Dependence of the band gap of ZrSi3GeSnN8 (R3m) on strain along [0001] under uniaxial stress

This search determines the strain along [0001] under uniaxial stress that brings the band gap of ZrSi3GeSnN8 (R3m) to 1.057 eV (tolerance 0.010 eV). Each run is an LDA calculation in GPAW 26.7.0. Before the property calculations, each structure was relaxed with r2SCAN. Runs are available only at -1.2, 0, +1.2 and +2.4 %.

At +2.4 %, the starting point, the result is 0.793 eV. The first result, obtained at the outermost setting, is under the target. All remaining settings therefore lie in one direction, and the next run, with +1.2 %, gives 0.870 eV. A linear estimate from the last two runs puts the target near −1.7 %. The closest setting available is −1.2 %, and it yields 1.052 eV. The search is complete after three runs, since this value is within the tolerance.